Among 11 crystals of space group P4mm, the aim is a maximum atomic spin moment of 1.351 μB within 0.100 μB. Candidates are calculated one after another with PBEsol in SIESTA. With PBE, the crystal structures had been relaxed prior to the calculations reported here.

Earlier calculations give the following values of density of states near the Fermi level for the candidates.

| candidate | DOS within 0.2 eV of the Fermi level (states/eV per atom) |
|---|---|
| Fe2Ni3Ag3 | 1.16 |
| FeCo2Pd | 0.87 |
| VInSi2S2 | 0.48 |
| FeCo3Ni3Pt | 1.13 |
| Mn2Fe2Ni5Pt | 1.01 |
| Fe2Ag3Pd3 | 1.30 |
| FePdRh2 | 1.45 |
| Fe2CoNi | 1.03 |
| TiVMnCo | 0.90 |
| Fe2Pd3Pt3 | 0.91 |
| Cd3CoAgAu3 | 0.56 |

Among crystals of space group P4mm, a higher density of states near the Fermi level has mostly gone with a larger maximum atomic spin moment in earlier results, and the search uses this as a guide.

A first calculation, for Fe2CoNi, yields a maximum atomic spin moment of 2.533 μB.

Too high. Moving to a lower density of states near the Fermi level, the next choice is Cd3CoAgAu3 (0.56 states/eV per atom), which yields 1.516 μB.

Next is VInSi2S2, with a density of states near the Fermi level of 0.48 states/eV per atom, closest among the remaining candidates to the estimate of 0.48 states/eV per atom from a straight line through the last two results. It gives 0.721 μB.

In total, three runs were made. The results of those runs and the rule used to choose candidates suggest that the wanted crystal should have a density of states near the Fermi level from 0.48 states/eV per atom to 0.56 states/eV per atom. No candidate left untried lies in that range. The closest result was 1.516 μB, for Cd3CoAgAu3.